## Screening crystals that contain barium for formation energy

Among 11 crystals that contain barium, one with a formation energy of -1.20 eV/atom, to within 0.10 eV/atom, is sought. Each candidate is calculated in turn with r2SCAN in GPAW 26.7.0.

For each candidate, the mean nearest-neighbour distance is known from earlier calculations:

| candidate | structure | mean nearest-neighbour distance (Å) |
|---|---|---|
| BaGaAu4 | P6/mmm | 2.9167 |
| Ba2CuAuAs2 | P-6m2 | 2.8771 |
| Ba2ScNbO6 | Fm-3m | 2.1938 |
| Ba3Si6N2O12 | P-3 | 1.7814 |
| Ba2HfTiO6 | P4/mmm | 2.1833 |
| BaTe | rock salt | 3.5389 |
| Ba2ZrTiO6 | Fm-3m | 2.1868 |
| BaLiSb | P-6m2 | 3.0839 |
| Ba2TiSnO6 | Amm2 | 2.1318 |
| BaGa2Au3 | P-3m1 | 2.8095 |
| BaTiTe3 | P6_3/mmc | 2.9897 |

Earlier results for crystals that contain barium show that those with a larger mean nearest-neighbour distance mostly have a higher formation energy. This trend guided the choice of candidates.

The first candidate is BaLiSb, with a formation energy of -1.09 eV/atom.

The target lies below this value, so BaTiTe3, at a smaller mean nearest-neighbour distance of 2.9897 Å, is calculated next: -1.26 eV/atom.

The crystal matches the target of -1.20 eV/atom. The search ends after two runs.